**Target maximum atomic spin moment in films with (100) faces**

Among 12 films with (100) faces, the target is a maximum atomic spin moment of 1.68 μB to within 0.10 μB. Calculations use r2SCAN in the unnamed code and treat one candidate at a time. The table below lists the mean nearest-neighbour distance of every candidate, taken from earlier calculations.

```
candidate	crystal structure	film	mean nearest-neighbour distance (Å)
TiNbO4(100)	I-4m2	5.9 Å	1.90
CaRuO3(100)	Pnma	8.3 Å	2.00
ScMnGa2Ni4(100)	–	8 Å, Sc at the surface	2.47
Mg4NiO5(100)	C2/m	17.1 Å	2.03
Sr2Fe2Se2OF2(100)	I4/mmm	4.0 Å	2.31
VNi4Si2Ge(100)	–	9 Å, V at the surface	2.32
MnGa2Ni4W(100)	–	8 Å, W at the surface	2.48
FeCo(100)	–	8 Å, Fe at the surface	2.39
CaVO3(100)	Pnma	10.6 Å	1.93
Sr2FeCuSO3(100)	P4/nmm	5.8 Å	2.14
Fe2Co3Pt(100)	–	8 Å, Pt at the surface	2.43
VO2(100)	Pnma	4.6 Å	1.78
```

Earlier results show a trend for films with (100) faces. Those whose mean nearest-neighbour distance is larger mostly have a larger maximum atomic spin moment, and this guides the selection.

First, Sr2Fe2Se2OF2(100) is calculated. Its maximum atomic spin moment is 3.39 μB. That is too high, so a crystal with a smaller mean nearest-neighbour distance comes next: CaRuO3(100), with a mean nearest-neighbour distance of 2.00 Å. It gives 1.06 μB. From a straight line through the last two points, the target lies at a mean nearest-neighbour distance of about 2.08 Å, so Mg4NiO5(100), the nearest remaining candidate at 2.03 Å, is next and gives 1.66 μB. This is the crystal the search was looking for.